### Search of crystals of space group R3m that contain tungsten for a target mean nearest-neighbour distance

Objective: identify which of 10 crystals of space group R3m that contain tungsten has a mean nearest-neighbour distance of 2.44 Å, within 0.02 Å. The mean nearest-neighbour distance is calculated with LDA in SIESTA, one candidate at a time.

The candidates and their known mean atomic mass values are as follows.

| candidate | mean atomic mass (u) |
|---|---|
| TaWSiC | 101.2 |
| WTeSe | 130.1 |
| WTe2 | 146.3 |
| WS2 | 82.7 |
| Ti4WC2N3 | 44.1 |
| TaAlW5Mo | 152.9 |
| WTeS | 114.5 |
| TiTaW5Mo | 155.5 |
| RuWN | 99.6 |
| Ta2Co9W | 89.7 |

Earlier results for crystals of space group R3m that contain tungsten show that a higher mean atomic mass mostly goes with a larger mean nearest-neighbour distance. This guides the choice among crystals of space group R3m that contain tungsten.

First run: WS2, giving 2.39 Å.

The result is below the target, so the next candidate has a higher mean atomic mass: Ta2Co9W, at 89.7 u. It gives 2.43 Å.

This crystal is the one sought. The search is complete.